Searching among crystals that contain zinc for a target minimum optical phonon frequency

The aim here is to identify, among 11 crystals that contain zinc, a crystal whose minimum optical phonon frequency equals 96.86 cm⁻¹ within 2.00 cm⁻¹. Candidates are calculated one after another with MACE-MPA-0+D3(BJ) in MACE.

The candidates, together with their volumes per atom from earlier calculations, are listed below.

```
candidate   structure  volume per atom (Å³)
ZnCdHgTe3          Cm                32.829
MgZn4O5           R3m                12.111
Zn2PI            P3m1                25.342
ZnCdH4O4         P2/m                 9.161
Zn2CdTe3       Cmc2_1                30.683
MgZn2CdO4        Amm2                13.709
ZnAl4As4Se        R3m                22.730
Mg2Zn3CdO6         Cm                12.693
MgZn2Se3         P3m1                23.969
MgZn5O6          P31m                12.095
SrZn2O3          Immm                12.526
```

The choice is guided by a trend in earlier results for crystals that contain zinc: those with a larger volume per atom mostly show a lower minimum optical phonon frequency. For MgZn2CdO4, the first candidate, the calculation yields 38.59 cm⁻¹. This result is too low, so a crystal with a smaller volume per atom is taken next: MgZn5O6, with a volume per atom of 12.095 Å³. It gives 97.39 cm⁻¹. Accordingly, this is the crystal that was looked for, and no further candidates need be examined.